**Target transverse strain of Ti3Al8Mo (Amm2): scan over strain along [100] under uniaxial stress**

Calculations with r2SCAN in VASP were run for Ti3Al8Mo (Amm2) to find the strain along [100] under uniaxial stress giving a transverse strain of -0.41 %, within 0.04 %. Runs were limited to -1.5, -0.75, +0.75 and +1.5 %, and the answer was sought among these settings only.

We started at +0.75 %, which gave -0.20 %. Because a crystal that is stretched in one direction usually shrinks across it, a value that was too high pointed towards +1.5 %. The run at +1.5 % gave -0.41 %. That result was close enough to -0.41 %, so the search stopped after two runs.